## A screen of crystals of four elements by maximum zone-centre phonon frequency without LO shift

We looked among 9 crystals of four elements for one whose maximum zone-centre phonon frequency without LO shift came to 175 cm⁻¹, within 10 cm⁻¹, calculating one candidate after another with MACE-MPA-0 in MACE 0.3.16.

Previous calculations supplied the starting point, namely the mean nearest-neighbour distance of each candidate, listed here.

| candidate | mean nearest-neighbour distance (Å) |
|---|---|
| Hf2Ti2MoN5 (Imm2) | 2.1649 |
| YScGaN3 (P3m1) | 2.2537 |
| HfWCN (P3m1) | 2.1979 |
| LiAgBi2O6 (R3) | 2.1450 |
| La2ZrPbO6 (P4/mmm) | 2.2502 |
| HfTi2MoO8 (C2/m) | 1.9999 |
| RbCa4AsO3 (P-6m2) | 2.3998 |
| La2CuAgAs4 (P-4m2) | 2.8179 |
| PtWSe2S2 (Imm2) | 2.4338 |

Earlier results for crystals of four elements showed that those with a larger mean nearest-neighbour distance mostly had a lower maximum zone-centre phonon frequency without LO shift, and this guided the choice.

The calculation for La2ZrPbO6, the first candidate, gave 720 cm⁻¹.

Too high, and the search moved to a larger mean nearest-neighbour distance, choosing La2CuAgAs4 (2.8179 Å), which gave 174 cm⁻¹.

This was the crystal in question, since its value lay within the tolerance of the target.